The lattice parameter c of YScO3 (R-3c) depends on the pressure. We seek the setting that gives 13.5385 Å, within 0.0100 Å, using calculations with r2SCAN in VASP. Only the settings 0, 1.5, 3, 4.5 and 6 GPa may be used for runs. Intermediate values are not accessible.

The first run, at 0 GPa, gives 13.6076 Å.

Because pressure usually shortens the lattice parameters, a result that is too high tells us on which side of the current setting to look. The next run uses 1.5 GPa and yields 13.5410 Å. This agrees with the target within the tolerance, and the search concludes.